Target volume per atom for NbB (Cmcm) through adjustment of the strain along [010] under uniaxial stress

This section describes a search: at which strain along [010] under uniaxial stress does the volume per atom of NbB (Cmcm) come to 11.225 Å³, within 0.007 Å³? The calculations were done with PBEsol, using the unnamed code. For this question the available settings are -1, -0.5, 0, +0.5 and +1 %. Intermediate values cannot be run.

The first run, at +1 %, gives 11.290 Å³. The result so far is too high, and stretching a crystal usually gives it more volume. On that basis the search continues with 0 %, which returns 11.221 Å³.

With this result inside the tolerance, the search is complete. It took two runs in total. An interpolation between the runs suggests that exactly 11.225 Å³ lies at about +0.058 %.